Biaxial strain in the (001) plane required for a given volume per atom in YInN2 (P4/mmm)

The search determines the biaxial strain in the (001) plane at which the volume per atom of YInN2 (P4/mmm) reaches 14.40 Å³ to within 0.04 Å³, using PBE calculations in SIESTA. Results are available solely for -2, -1, 0, +1 and +2 %.

The first run, at 0 %, gives 14.23 Å³. The result is too low, and because stretching a crystal usually gives it more volume, the correction points toward +2 %. The run there gives 14.62 Å³. By a straight line through the two latest runs, the target lies at about +0.9 %, so +1 % is next, giving 14.42 Å³. The target of 14.40 Å³ is thus met within the tolerance.